Finding a crystal of the desired formation energy among crystals of space group F-43m

We looked for a crystal with a formation energy of -1.838 eV/atom, within 0.100 eV/atom, among 13 crystals of space group F-43m. Each candidate was calculated in turn with PBEsol in CP2K 2026.2.

Previous calculations supplied the mean nearest-neighbour distance of all candidates, which are set out in the following table.

```
candidate   mean nearest-neighbour distance (Å)
Ti8Ge7C                                   2.348
Si8Ge7C                                   2.274
LiCdPdSn                                  2.845
ZrHfAl4                                   2.792
Li2AlPd                                   2.623
TiNbMo2                                   2.747
SrCaFePbO6                                2.097
MgGa4CdO8                                 2.024
HfSiO4                                    1.679
CuAgPdSn                                  2.775
KSrTaNbO6                                 2.159
ZrSiO4                                    1.686
TiSiO4                                    1.658
```

For crystals of space group F-43m, earlier work had found that the formation energy tended to be higher when the mean nearest-neighbour distance was larger. This served as a guide in choosing candidates.

The first candidate was ZrHfAl4, whose formation energy came out at -0.496 eV/atom.

Too high a value led to Ti8Ge7C, whose mean nearest-neighbour distance of 2.348 Å was smaller. The calculation gave 0.374 eV/atom.

Against expectation, the result for Ti8Ge7C lay further from the target, showing that the mean nearest-neighbour distance was not all that counted. Further candidates followed. Since the result was too high, the search moved to TiSiO4, a crystal with a smaller mean nearest-neighbour distance of 1.658 Å. Its value was -2.892 eV/atom.

As the value was below the target, MgGa4CdO8 was calculated next, having a larger mean nearest-neighbour distance, 2.024 Å. It gave -1.890 eV/atom.

This result met the target of -1.838 eV/atom within the tolerance, so the crystal sought had been identified after four runs.